This page records a search for the pressure at which the minimum direct gap of H8C13 (P-1) comes to 0.448 eV, with a tolerance of 0.020 eV. All runs use SCC-DFTB+LJ in DFTB+. For the structures, we used geometries relaxed with r2SCAN+D3(BJ). The set of possible runs is fixed: 0, 0.5, 1, 1.5 and 2 GPa.

We start at 0 GPa, which gives 0.894 eV. The first setting tried sits at the edge of the range, and the result was too high. Only settings on one side are left to try. 0.5 GPa comes next and yields 0.569 eV. The result moved towards the target without reaching it, so 1.5 GPa, further along, is next. It yields 0.483 eV. Drawing a straight line through the last two results puts the target at roughly 1.91 GPa. We therefore run at 2 GPa, the closest setting available, and get 0.436 eV. That is close enough to the target of 0.448 eV, and the search stops after four runs.